The aim is to find the biaxial strain in the (0001) plane at which Mg2ZnO3 (P-3m1) has a band gap of 3.15 eV within 0.02 eV, using PBEsol calculations in FLEUR. Before the property calculations, each structure was relaxed with r2SCAN. Runs are available only at -2.4, -1.2, 0, +1.2 and +2.4 %.

We begin at +1.2 % and obtain 2.90 eV.
This is too low, and one run does not show which way to go, so a second run is made at -1.2 %. It gives 3.07 eV.
From the last two runs, a straight line places the target at roughly -2.3 %, so the nearest available setting, -2.4 %, is run next and gives 3.15 eV.
The result matches the target of 3.15 eV within the tolerance, so the search stops after three runs.